We searched 8 crystals of space group Pbcn that contain oxygen for a crystal whose band gap equals 4.99 eV to within 0.10 eV, calculating one candidate at a time with HSE06 in VASP. Structural relaxation had been carried out beforehand with PBEsol, and those structures were used without change.

The search was guided by the known mean atomic mass of each candidate, given in the table below.

```
candidate  mean atomic mass (u)
Al2O3                      20.4
ZnTe2O5                    50.1
SiO2                       20.0
HfO2                       70.2
TaAlO4                     45.3
ZnS2O5                     26.2
ZrO2                       41.1
ZnSe2O5                    37.9
```

Earlier results for crystals of space group Pbcn that contain oxygen showed that those with a higher mean atomic mass mostly had a smaller band gap. This guided the choice of candidates. Starting with ZnTe2O5, we obtained 3.32 eV. The result was too low, so a crystal with a lower mean atomic mass was chosen next: ZnSe2O5, with a mean atomic mass of 37.9 u. It gave 4.29 eV. A straight line through the last two results placed the target at a mean atomic mass of about 29.1 u. Of the remaining candidates, ZnS2O5 came closest (26.2 u) and gave 4.98 eV. This crystal was therefore the one sought, and the search ended.